Setting the band gap of MgZnSiGeO6 (R3) through the biaxial strain in the (0001) plane

I looked for the biaxial strain in the (0001) plane at which the band gap of MgZnSiGeO6 (R3) reaches 3.84 eV, within 0.05 eV, by calculating it with r2SCAN in the unnamed code. I took the geometries from a prior relaxation with PBE. Only -3, -1.5, 0, +1.5 and +3 % can be used as settings.

The first run, at 0 %, gives 4.08 eV. This is above the target, and a single run does not show which way to go, so I made a second run at −3 %. It gives 4.50 eV. A straight line through the last two runs reaches the target at about +1.7 %. The nearest available setting is +1.5 %, which gives 3.81 eV. The value is within the tolerance, so the search was complete after three runs.